Li2AuGe (F-43m): finding the pressure that gives the wanted lattice parameter a

I want to know at which pressure the lattice parameter a of Li2AuGe (F-43m) reaches 6.144 Å, within 0.006 Å. I answer this with PBEsol calculations in VASP. The available runs cover 0, 1.5, 3 and 4.5 GPa and nothing in between.

At 4.5 GPa the result is 6.034 Å. At this point the value was too low, and it is known that pressure usually shortens the lattice parameters. Following that, I tried 3 GPa, which gave 6.068 Å. By a linear estimate from the last two runs, the target lies near -0.4 GPa. I run the closest available setting, 0 GPa, and get 6.145 Å. This result meets the target within the tolerance, and three runs were enough.

All runs described above are listed below in the order I made them.

| pressure (GPa) | a (Å) |
|---|---|
| 4.5 | 6.034 |
| 3 | 6.068 |
| 0 | 6.145 |